### Matching a target substitution energy within a set of point defects in crystals that contain silicon

Among 10 point defects in crystals that contain silicon, we look for one whose substitution energy comes to 3.01 eV, with a tolerance of 0.20 eV. We compute the substitution energy candidate by candidate, using PBEsol in VASP. Earlier calculations supply the change in volume per atom for all candidates, and I list them here.

```
candidate,crystal structure,defect,change in volume (%)
CoSi2,fluorite,"In-doped, cell of 24 atoms",3.4
TaSiC2,P3m1,"Sc-doped, cell of 48 atoms",0.5
Mg2SiSnN4,I-4,"Ga-doped, +3% biaxial strain in the (001) plane, cell of 32 atoms",1.5
LiSiNO,Pca2_1,"Ag-doped, cell of 32 atoms",3.2
TiNbSi4,Amm2,"Hf-doped, cell of 30 atoms",1.5
Zr2Si,I4/mcm,"Ga-doped, cell of 24 atoms",0.6
CaSi,Cmcm,"Ge-doped, cell of 32 atoms",0.3
NiSi2,fluorite,"Zn-doped, cell of 24 atoms",3.5
Ni3Si,Cu3Au type,"Co-doped, cell of 32 atoms",-0.1
TiVSi2,Cmmm,"Hf-doped, cell of 32 atoms",2.3
```

Among point defects in crystals that contain silicon, a larger change in volume per atom mostly goes with a higher substitution energy, according to earlier results. This guides which candidate I pick next.

Our first calculation treats Hf-doped TiVSi2 and gives a substitution energy of -0.01 eV.

The value falls short of the target. We therefore try Zn-doped NiSi2, which has a larger change in volume per atom of 3.5 %, and obtain 2.97 eV.

The search stops here, after two runs, because this crystal meets the target closely enough.